The goal is a maximum atomic spin moment of 4.035 μB, within 0.100 μB. The candidates are 10 films with (10-10) faces. We compute them one by one using LDA in SIESTA 5.4.2. Before these calculations, the crystal structures had been relaxed. The method for that was PBE.

The table below lists the density of states near the Fermi level for each candidate. These values come from earlier calculations.

```
candidate        crystal structure                    film  DOS within 0.2 eV of the Fermi level (states/eV per atom)
FeNi(10-10)                   R-3m                   5.1 Å                                                        1.1
Ti2Nb4C3(10-10)                  –  8 Å, Ti at the surface                                                        1.0
FeTe(10-10)              NiAs type                  10.7 Å                                                        1.2
CrSb(10-10)              NiAs type                   7.0 Å                                                        0.5
CoAg(10-10)                   R-3m                   6.3 Å                                                        1.3
Fe2Si(10-10)                 P-3m1                  13.6 Å                                                        0.8
NiPd5(10-10)                 P-3m1                   9.6 Å                                                        2.0
MnZnTe2(10-10)               P-3m1                  10.7 Å                                                        0.4
Ta4V2C3(10-10)                   –   8 Å, V at the surface                                                        0.8
FeGe(10-10)                 P6/mmm                  14.3 Å                                                        0.8
```

We can lean on earlier results for films with (10-10) faces. In those, the maximum atomic spin moment is mostly smaller where the density of states near the Fermi level is higher. So we pick candidates with that in mind.

1. We calculate FeTe(10-10) first and get 2.301 μB.
2. Too low. We move to CrSb(10-10), whose density of states near the Fermi level is lower at 0.5 states/eV per atom. That gives 3.280 μB.
3. The value is below the target. Next comes a crystal with a lower density of states near the Fermi level: MnZnTe2(10-10), at 0.4 states/eV per atom. Its result is 4.347 μB.

Start with the rule that guided the search. Combined with our results, it says the density of states near the Fermi level should lie between 0.4 states/eV per atom and 0.5 states/eV per atom. Then compare that with the candidates still untried. There is no overlap. The nearest we came was 4.347 μB, for MnZnTe2(10-10). So we stop here without finding the crystal we wanted.